Tuning the lattice parameter a of La2O3 (P-3m1) by share of La replaced by Y

At what share of La replaced by Y does La2O3 (P-3m1) have a lattice parameter a of 3.798 Å, to within 0.010 Å? I find out with calculations in the unnamed plane-wave code, using HSE06. Calculations can be done at 0, 25, 50, 75 and 100 % and at no other settings.

The run at 25 % comes first and gives 3.864 Å.

This lies too high, but from one point I cannot tell which way the setting should move. A second run at 0 % gives 3.919 Å.

A linear estimate from the last two runs puts the target near 55 %. I run at 50 %, the closest available setting, and get 3.804 Å.

With this value inside the tolerance, the search is complete after three runs.

Below, in order of execution, are all the runs covered in this entry.

| share replaced (%) | a (Å) |
|---|---|
| 25 | 3.864 |
| 0 | 3.919 |
| 50 | 3.804 |